Sought: a crystal, out of 9 crystals that contain magnesium, whose effective hole mass is within 0.020 mₑ of 0.300 mₑ. Method: mTASK. Program: VASP. One candidate per run. Lattice parameters and atomic positions come from an earlier relaxation with r2SCAN.

The candidates and their minimum direct gap, taken from earlier calculations:

```
candidate  structure  minimum direct gap (eV)
Mg3Hg2S5       I-4m2                     2.16
CaMg2PN       P4/mmm                     1.72
Mg3Hg2Te5      I-4m2                     1.53
Mg3Hg2Se5      I-4m2                     1.65
Mg2HgC3N6       C2/m                     2.46
CaMg2AsN      P4/mmm                     1.44
CaMg2SbN      P4/mmm                     1.25
MgZnSe2          R3m                     3.51
CaMg2BiN      P4/mmm                     0.87
```

Among crystals that contain magnesium, a larger minimum direct gap mostly goes with a larger effective hole mass, according to earlier results. The choice of the next candidate follows this trend. First, MgZnSe2 is calculated, giving 0.504 mₑ. Above target, so the next choice is Mg2HgC3N6, with a smaller minimum direct gap of 2.46 eV. It yields 0.868 mₑ. For Mg2HgC3N6 the value departs from the target despite its minimum direct gap. Factors other than minimum direct gap play a role, and the search goes on. Since the result exceeds the target, the search turns to CaMg2SbN, whose minimum direct gap is smaller, at 1.25 eV. Its result is 0.215 mₑ. From the last two results, a linear estimate places the target at a minimum direct gap of about 1.41 eV. The candidate nearest to this is CaMg2AsN, with a minimum direct gap of 1.44 eV. It gives 0.282 mₑ. This meets the target within the tolerance, and the search among the crystals ends here.